At which strain along [001] under uniaxial stress does TiC (rock salt) have a uniaxial stress of −5.634 GPa, within 1.000 GPa? This is determined with PBEsol calculations in GPAW 26.7.0. The available settings are limited to -2, -1, +1 and +2 %. No other values can be run.

At +1 %, the result is 4.842 GPa.

The current value is too high, and more stretching needs more tensile stress. The search therefore moves to −1 %. The result there is −5.384 GPa.

This is close enough to −5.634 GPa. The search is complete.